# ZnSe (zinc blende): setting the mean nearest-neighbour distance by share of Zn replaced by Mg

The question is which share of Zn replaced by Mg brings the mean nearest-neighbour distance of ZnSe (zinc blende) to 2.50 Å, within 0.01 Å. Calculations with PET-OMAD-S in UPET answer it. Runs are possible only at 0, 25, 50, 75 and 100 %.

Starting at 100 % yields 2.57 Å.

The first setting lay at the edge of the range. The resulting value was too high. The search could only continue in one direction. It continued with 75 %. The value there is 2.50 Å.

At 75 %, the result is 2.50 Å. This meets the target of 2.50 Å. The search took two runs.